**The surface energy of films that contain arsenic and the search for a prescribed value**

The following question is considered: which of 12 films that contain arsenic has a surface energy of 0.658 J/m², within 0.006 J/m²? The surface energy is obtained with PET-OMat-S+D3(BJ) in UPET 0.3.1, one candidate after another.

For each candidate, the mean nearest-neighbour distance has already been calculated. The values are given below.

```
candidate        crystal structure    film  mean nearest-neighbour distance (Å)
AlIn4As5(100)                I-4m2   8.5 Å                                 2.59
Al6SbAs3P2(010)                 Cm  18.2 Å                                 2.41
Al2SbAs(11-20)                 R3m   8.5 Å                                 2.50
InAs(110)              zinc blende  10.8 Å                                 2.64
GaIn2SbAs2(100)               Imm2   8.6 Å                                 2.56
KMgAs(100)                  P4/nmm   6.9 Å                                 2.86
AlGa2SbAs2(100)              I-4m2   6.3 Å                                 2.50
Ga3SbAs2(11-20)               P3m1   8.4 Å                                 2.49
Al2InSbAs2(010)               Imm2   6.4 Å                                 2.55
AlGa3As2P2(010)                 Cm   3.9 Å                                 2.34
Ga6Sb2AsP3(100)                 C2  12.3 Å                                 2.42
Al4GaSb4As(010)                 Cm   8.7 Å                                 2.58
```

In earlier results for films that contain arsenic, the surface energy mostly falls as the mean nearest-neighbour distance rises, a larger mean nearest-neighbour distance going with a lower surface energy. This trend guides the selection. The search begins with AlGa3As2P2(010), and its surface energy is found to be 0.786 J/m². The value is too high. The next candidate is therefore AlIn4As5(100), whose mean nearest-neighbour distance is larger, at 2.59 Å, and for which 0.697 J/m² is obtained. A straight line through the last two results places the target at a mean nearest-neighbour distance of about 2.70 Å. Of the candidates left, InAs(110) comes nearest, with 2.64 Å, and it gives 0.660 J/m². With this, the crystal that was sought has been found.